**Adjustment of pressure to reach a set density for Na3Sb (P6_3/mmc)**

This search determined the pressure at which the density of Na3Sb (P6_3/mmc) equalled 2.85 g/cm³ within 0.01 g/cm³, using r2SCAN in VASP 6.6.1. The runs were restricted to the following settings: 0, 0.5, 1 and 1.5 GPa.

The first run, at 0 GPa, gave 2.73 g/cm³.

The value so far was too low. Since pressure raises the density, the next run used 1 GPa, which gave 2.85 g/cm³. This lay within the tolerance, and no further settings were tried.